The goal is a minimum direct gap of 3.056 eV, within 0.200 eV, among 12 crystals of space group R3m. The candidates are calculated one by one with GLLB-SC in GPAW 26.7.0. Structure relaxation was done separately with PBEsol before the calculations shown here.

For guidance, the table below gives the known mean atomic mass of each candidate.

| candidate | mean atomic mass (u) |
|---|---|
| ZrSiC2 | 35.8 |
| Na2Li2SeO | 25.8 |
| HfSiC2 | 57.6 |
| Sn4TeS7 | 68.9 |
| MgZnSe2 | 61.9 |
| Hf4TeS7 | 88.8 |
| GaBN2 | 27.1 |
| CuAgBr2 | 82.8 |
| ZnSiCS | 34.4 |
| ZrTiPb2O6 | 64.9 |
| AlInSbAs | 84.6 |
| ZnCdSe2 | 83.9 |

Since earlier results for crystals of space group R3m show that those with a higher mean atomic mass mostly have a smaller minimum direct gap, we let the mean atomic mass guide which candidate comes next.

A first calculation for ZnCdSe2 gives a minimum direct gap of 1.573 eV.

Because the result is too low, we choose HfSiC2 next, whose mean atomic mass of 57.6 u is lower. Its value is 2.459 eV.

A linear estimate based on the last two results points to a mean atomic mass of about 39.9 u. Among the candidates still open, ZrSiC2 (35.8 u) is nearest, giving 2.045 eV.

The value for ZrSiC2 moved against the expected direction, so the mean atomic mass is not all that counts here. We proceed with the remaining candidates. Because the result is too low, we choose Na2Li2SeO next, whose mean atomic mass of 25.8 u is lower. Its value is 4.192 eV.

Drawing a straight line through the two latest results suggests a mean atomic mass of roughly 31.1 u. The closest remaining crystal is ZnSiCS, at 34.4 u, which yields 3.101 eV.

Since the result agrees with the target value, 3.056 eV, within the tolerance, this is the crystal we wanted.